### Matching a set formation energy across crystals of space group Cm

Candidates are calculated one after another until one has a formation energy of -0.754 eV/atom, within 0.030 eV/atom. The pool holds 11 crystals of space group Cm. The method is LDA in VASP. Each candidate has a volume per atom from earlier calculations. These values are collected in the table.

| candidate | volume per atom (Å³) |
|---|---|
| Bi3SbTe4S2 | 29.54 |
| Mg2Zn3CdO6 | 12.10 |
| Al5GaSb3P3 | 24.16 |
| Cd6TeSe5 | 28.25 |
| NiCuRh2 | 12.03 |
| Al3In3Sb5P | 29.51 |
| Hg7Te5SeS | 31.38 |
| Al2Ga3InN6 | 11.42 |
| Be6Te5Se | 20.71 |
| TaNbWAsP2 | 15.42 |
| Al2In3BN6 | 11.74 |

This search draws on earlier results for crystals of space group Cm. In those, the formation energy was mostly higher when the volume per atom was larger. The next candidate is chosen accordingly.

The calculation for Al5GaSb3P3 comes first. Its formation energy is -0.255 eV/atom. The target is lower. Hence TaNbWAsP2 is tried, whose volume per atom is smaller at 15.42 Å³. Its value is -0.737 eV/atom. This is the crystal sought. The search stops after two runs.